# Which pressure gives TaCo3 (R-3m) the lattice parameter a we want

For TaCo3 (R-3m), I searched for the pressure that gives a lattice parameter a of 5.0050 Å, within 0.0040 Å. The runs used PBEsol in VASP. The settings available to me are 0, 5, 10 and 15 GPa, and nothing in between.

I started at 0 GPa. That gives 5.0895 Å.

Right now the value is too high. Since pressure usually shortens the lattice parameters, I moved to 10 GPa. The value there is 5.0317 Å.

From the last two runs, a linear estimate gives about 14.6 GPa. The closest available choice is 15 GPa. The result there is 5.0060 Å.

This one is within the tolerance. The search is finished.

For reference, this is the full list of runs in order.

\begin{tabular}{lr}
\hline
pressure (GPa) & a (Å) \\
\hline
0 & 5.0895 \\
10 & 5.0317 \\
15 & 5.0060 \\
\hline
\end{tabular}